I searched 10 films with (110) faces for an electron affinity of 3.0 eV, with a tolerance of 0.1 eV, calculating one candidate at a time with PBE in Quantum ESPRESSO 7.5. For each candidate, the band gap is known from earlier calculations and is shown below.

| candidate | crystal structure | film | band gap (eV) |
|---|---|---|---|
| NaCl(110) | rock salt | 18.1 Å | 4.3 |
| LiI(110) | rock salt | 8.5 Å | 3.8 |
| LaSO(110) | Cmce | 10.9 Å | 1.8 |
| InN(110) | zinc blende | 16.1 Å | 0.2 |
| Na2ClF(110) | P4/mmm | 8.0 Å | 5.0 |
| YSc2In2N5(110) | C2/m | 9.4 Å | 0.7 |
| ScAl2GaN4(110) | P4mm | 8.6 Å | 1.1 |
| LiGaO2(110) | P4/mmm | 4.2 Å | 1.2 |
| Si2N2O(110) | Cmc2_1 | 9.4 Å | 3.6 |
| GaN(110) | zinc blende | 6.4 Å | 1.5 |

In earlier results for films with (110) faces, the ones with a larger band gap mostly had a smaller electron affinity, which is what I used here.

I started with LiGaO2(110), which gives 4.6 eV.

This is too high, so a crystal with a larger band gap is next: Si2N2O(110), with 3.6 eV. It gives 3.1 eV.

This is the one, and the search ends here.